### Using pressure to steer SnPbTeSe (R3m) toward a chosen minimum optical phonon frequency

We look for the pressure that brings the minimum optical phonon frequency of SnPbTeSe (R3m) to 41.22 cm⁻¹, within 1.00 cm⁻¹, calculating each setting with PBEsol in VASP. The settings available for the runs are 0, 1, 2 and 3 GPa, and no others.

The first run, at 1 GPa, gives 51.74 cm⁻¹. Since the value is too high and one run cannot tell the direction, we also run at 3 GPa. The result is 65.65 cm⁻¹. The linear estimate from the last two runs puts the target near -0.5 GPa. We run at 0 GPa, the closest setting available, and get 41.50 cm⁻¹. This meets the target of 41.22 cm⁻¹ within the tolerance. The search is complete.